Using SevenNet-l3i5 in SevenNet, we search for the biaxial strain in the (100) plane that gives HfTiMo2Si8 (Pm) a density of 6.139 g/cm³, within 0.004 g/cm³. At settings other than -1.6, -0.8, 0, +0.8 and +1.6 %, no runs could be done.

The first run, at 0 %, gives 6.099 g/cm³. Up to this point the value was too low. It is known that stretching a crystal usually lowers its density, so the search moved to -0.8 % and obtained 6.120 g/cm³.

From a straight line through the last two runs, the target should be reached near -1.52 %. The run at -1.6 %, the nearest available setting, gives 6.137 g/cm³. This is within the tolerance, so the search ended after three runs.

The following table gives every run from this section in the order of calculation.

```
strain (%)  density (g/cm³)
0                     6.099
-0.8                  6.120
-1.6                  6.137
```